This memo describes a search for the biaxial strain in the (001) plane at which FeCo (CsCl type) has a Fermi velocity of 4.18 ×10⁵ m/s, within 0.01 ×10⁵ m/s. Each run is a calculation with PBE in SIESTA 5.4.2. Runs are possible at -2, -1, 0, +1 and +2 % and at no other setting.

We start at −1 %, which gives 4.22 ×10⁵ m/s. The value is too high, and a single run does not indicate the direction. A second run at +1 % therefore follows, and it gives 4.34 ×10⁵ m/s. The straight line through the last two points crosses the target at about −1.7 %. Running at −2 %, the closest available setting, gives 4.15 ×10⁵ m/s. The search ends without a setting inside the tolerance. Settings −2 % and −1 % are neighbours, and their results bracket 4.18 ×10⁵ m/s without either falling within range. Of the two, −2 % comes closest with 4.15 ×10⁵ m/s. Interpolating linearly between them puts the target at about −1.6 %.